Question for this entry: at which strain along [001] under uniaxial stress does the bulk modulus of C (diamond) come to 438 GPa (within 2 GPa)? I answer it with PBEsol runs in Quantum ESPRESSO. My runs have to be done at one of -1, 0, +1 and +2 %.

Starting at +2 %, I get 425 GPa. My starting point was already at the end of the range, and the result there was too low. That leaves only one direction to go, so the next run was 0 %, which gave 450 GPa.

Drawing a straight line through the last two points puts the target near +1.0 %. At +1 %, the nearest available, the result is 438 GPa. This one is within tolerance: 438 GPa at +1 %, after three runs.